## Crystals that contain barium: screening by formation energy

For 14 crystals that contain barium, the formation energy is not yet known. The crystal that reaches −2.8107 eV/atom, within 0.1000 eV/atom, is located by calculating the candidates successively with MACE-MPA-0 in MACE 0.3.16. Earlier calculations provide the volume per atom for every candidate. These values are given in the following table.

| candidate | structure | volume per atom (Å³) |
|---|---|---|
| Ba2LaRuO6 | P-1 | 16.117 |
| BaSrCu2O4 | P-1 | 15.929 |
| BaTiSi3O9 | P-6c2 | 13.872 |
| BaNi2As2 | I4/mmm | 20.201 |
| BaSr2Zr3O9 | P-3m1 | 14.997 |
| BaPbSO2 | P4/mmm | 20.470 |
| Ba2Sn2SO5 | Pmmm | 16.722 |
| Ba2SrHfTi2O9 | Cmmm | 13.437 |
| BaBiO3 | R-3 | 17.190 |
| BaSrNbO4 | I4mm | 15.904 |
| BaLa2ZrO6 | P2_1/c | 17.450 |
| BaSrTi2O6 | P4/mmm | 12.679 |
| BaPd2P2 | P4/mmm | 21.163 |
| Ba2Hf4SnPbO12 | Pmm2 | 14.760 |

The choice follows a trend seen in earlier results for crystals that contain barium, in which a larger volume per atom mostly goes with a higher formation energy. BaTiSi3O9 is calculated first and gives −3.1103 eV/atom. A larger volume per atom is called for, as the last value was too low. For Ba2Hf4SnPbO12, with a volume per atom of 14.760 Å³, the calculation gives −3.1149 eV/atom. The calculation for Ba2Hf4SnPbO12 does not follow the rule of thumb, as the result moves away from the target. Other factors besides the volume per atom are evidently involved, and further candidates are considered. As the result falls short of the target, the next candidate should have a larger volume per atom. BaSrNbO4, with 15.904 Å³, gives −2.8496 eV/atom. Its value lies within the tolerance, and this crystal is accordingly the one that was sought. The search required three runs.